Which of 15 crystals that contain palladium has a maximum atomic spin moment of 3.9 μB, within 0.1 μB? To answer this, the maximum atomic spin moment is calculated for one candidate at a time with WC in SIESTA. The structures used had previously been relaxed with PBE.

The table below gives the density of states near the Fermi level of each candidate, taken from earlier calculations.

| candidate | DOS within 0.2 eV of the Fermi level (states/eV per atom) |
|---|---|
| NiPd (R-3m) | 1.7 |
| FeCoNiPd (Pmmm) | 0.8 |
| CoPd (R-3m) | 1.2 |
| CoNi3Pd2 (Amm2) | 1.4 |
| Ni2Pd (Immm) | 1.7 |
| FePd (R-3m) | 0.9 |
| FePd3 (Cu3Au type) | 0.8 |
| MnAlNiPd (P4mm) | 0.5 |
| Co2PdPt (Pmmm) | 1.3 |
| Ni3Pd (Cu3Au type) | 1.7 |
| Co3Pd (P-6m2) | 1.0 |
| FeNiPdPt (Pmmm) | 0.8 |
| MnPd (R-3m) | 0.7 |
| Ni3Pd (P-6m2) | 2.1 |
| NiPd5 (P-3m1) | 1.7 |

For crystals that contain palladium, previous results indicate that the density of states near the Fermi level and the maximum atomic spin moment tend to move in opposite directions, a higher density of states near the Fermi level mostly accompanying a smaller maximum atomic spin moment. The next candidate is chosen with this in mind.

For FeCoNiPd, the first candidate, the maximum atomic spin moment comes out at 2.9 μB.

Too low, so the search moves to a lower density of states near the Fermi level. MnAlNiPd, at 0.5 states/eV per atom, yields 3.9 μB.

Being within the tolerance, this crystal satisfies the search, and no further candidates are examined.